## Cr4AlCuS8 (F-43m): lattice parameter a against pressure

At which pressure does the lattice parameter a of Cr4AlCuS8 (F-43m) reach 9.9593 Å, within 0.0200 Å? Calculations with PBE in VASP answer this. We can run the calculation at 0, 3, 6, 9 and 12 GPa only.

The calculation at 6 GPa comes first. It gives 9.7730 Å. The current value is too low. Physics tells us that pressure usually shortens the lattice parameters. This points to 3 GPa, which gives 9.8603 Å.

A straight line through the last two runs reaches the target at about -0.4 GPa. The nearest available setting is 0 GPa. It gives 9.9619 Å. That is close enough. The search took three runs.